## A target ionisation energy among films with (100) faces

Among 13 films with (100) faces, I looked for one with an ionisation energy of 6.19 eV, give or take 0.08 eV. Each candidate was calculated separately with PBEsol in Quantum ESPRESSO 7.5. From earlier calculations we already know the band gap of every candidate:

```
candidate       crystal structure                    film  band gap (eV)
Ga2AsP(100)                Pmn2_1                   7.9 Å          1.012
Si5C(100)                    Imm2                   3.5 Å          0.844
ZrO2(100)                P4_2/nmc                  10.8 Å          3.434
Ba2CaB2O6(100)               C2/m                   4.2 Å          2.283
SrCdSbF(100)               P4/nmm                   4.4 Å          0.407
Pb4TeSe2S(100)               C2/m                   7.1 Å          0.210
NaN3(100)                    C2/m                  14.8 Å          4.097
Ga3As2P(100)                 Imm2                   4.0 Å          1.587
Si3Ge(100)                 Pmn2_1        11.6 Å, H-capped          0.852
Rb2CdCl4(100)              I4/mmm                  13.0 Å          3.093
NaGeNO(100)                Pca2_1                  11.2 Å          2.308
Hf3Se2O4(100)                   –  8 Å, Se at the surface          0.788
Ga5As4P(100)                 Imm2                   4.0 Å          1.587
```

Among films with (100) faces, the earlier data show band gap and ionisation energy mostly rising together: a larger band gap usually means a higher ionisation energy. The choice of candidates follows that.

1. First up: Pb4TeSe2S(100), with an ionisation energy of 5.15 eV.
2. Too low means going to a larger band gap. For Ga5As4P(100) (band gap 1.587 eV) the result is 5.29 eV.
3. The value falls short, so the search moves to a larger band gap. Rb2CdCl4(100), with 3.093 eV, comes out at 6.20 eV.

This crystal fits 6.19 eV, which means the search is over after three runs.